At what biaxial strain in the (11-20) plane does the density of ZnSiN2 (R-3m) come to 5.910 g/cm³, within 0.020 g/cm³? I answered this with PET-OMat-S calculations in UPET. It should be said that runs could only be carried out at -2, -1, 0, +1 and +2 %, and no intermediate settings were considered.

At +2 %, the first calculation gives 5.559 g/cm³. It is known that stretching a crystal usually lowers its density. As the result up to this point was too low, this pointed towards +1 %, which gave 5.647 g/cm³. The last two runs, joined by a straight line, point to about −2.0 %. At −2 %, the closest setting to that, the value is 5.911 g/cm³. As this falls within the tolerance, no further runs were needed.